Among 9 aluminium vacancies in crystals that contain arsenic, we look for one whose defect formation energy is 3.265 eV, to within 0.070 eV. Each candidate is calculated separately with PET-OMat-S+D3(BJ), using UPET 0.3.1. For reference, we list the outward shift of the neighbours of each candidate. These values come from earlier calculations.

```
candidate     crystal structure                                               defect  mean outward shift of neighbours (Å)
Al2AsP                    P-4m2                         Al vacancy, cell of 31 atoms                                -0.243
AlGa5As6                   P3m1                         Al vacancy, cell of 47 atoms                                -0.213
Al3As2P                    P3m1  Al vacancy (next to 3 As and 1 P), cell of 23 atoms                                -0.129
AlGaInAs3                    Cm           Al vacancy (site 2 of 2), cell of 23 atoms                                -0.234
Al5AsP4                     R3m           Al vacancy (site 3 of 5), cell of 29 atoms                                -0.152
Al4AsP3                      Cm           Al vacancy (site 2 of 4), cell of 31 atoms                                -0.135
Al3In3Sb4As2               P3m1           Al vacancy (site 2 of 3), cell of 47 atoms                                -0.248
Al6As5P                      Cm           Al vacancy (site 3 of 4), cell of 35 atoms                                -0.227
Al4Ga2As3P3                  Pm           Al vacancy (site 2 of 4), cell of 23 atoms                                -0.167
```

The choice is guided by what earlier results show for aluminium vacancies in crystals that contain arsenic. Within this group, a larger outward shift of the neighbours mostly comes with a higher defect formation energy.

The first candidate is the Al vacancy in Al4Ga2As3P3, and its defect formation energy comes out as 3.957 eV. This is too high, so we turn to a crystal with a smaller outward shift of the neighbours: the Al vacancy in AlGa5As6, whose outward shift of the neighbours is -0.213 Å. It gives 3.293 eV. The result lies within the tolerance, which makes this the crystal sought. No further candidates need to be checked.